### On the strain along [0001] under uniaxial stress required for a prescribed density of SrAg4SbAs (R3m)

At which strain along [0001] under uniaxial stress does the density of SrAg4SbAs (R3m) attain 7.83 g/cm³, within a tolerance of 0.01 g/cm³? This question is addressed by PBE+D4 calculations in CP2K. The set of settings at which runs were possible comprises -2.4, -1.6, -0.8 and 0 % and no others.

The search starts at 0 % and returns 7.79 g/cm³.
The current value is too low. As stretching a crystal usually lowers its density, the appropriate next setting is -0.8 %, for which the calculation returned 7.83 g/cm³.
With this result inside the tolerance, the search is complete after two runs in total.